# Selecting from crystals of space group R-3m by formation energy

One candidate at a time, calculations with SevenNet-l3i5 in SevenNet determine the formation energy until one of 14 crystals of space group R-3m gives 0.4529 eV/atom within 0.1000 eV/atom. For every candidate, the mean atomic mass is already known and appears in the table.

| candidate | mean atomic mass (u) |
|---|---|
| Y4ZrHf3O14 | 54.8 |
| Nb2CoNiSi2 | 59.9 |
| Zr4C3N | 51.9 |
| CoCu | 61.2 |
| ZrGeN2 | 48.0 |
| Nb2BC | 52.2 |
| KBiF4 | 54.0 |
| Mg3Zn4CdO8 | 35.9 |
| AgPt | 151.5 |
| InCd2N | 88.4 |
| SnPbSe2 | 121.0 |
| K2Pb3Bi | 151.5 |
| LiInTe2 | 94.2 |
| NbCu | 78.2 |

The search relies on a trend from earlier results for crystals of space group R-3m: where the mean atomic mass is higher, the formation energy is mostly higher as well.

The search starts with CoCu, whose formation energy comes out at 0.1250 eV/atom. That is too low, so the next candidate has a higher mean atomic mass: NbCu, with a mean atomic mass of 78.2 u. It gives 0.3593 eV/atom. This crystal meets the target of 0.4529 eV/atom, so no further candidate follows.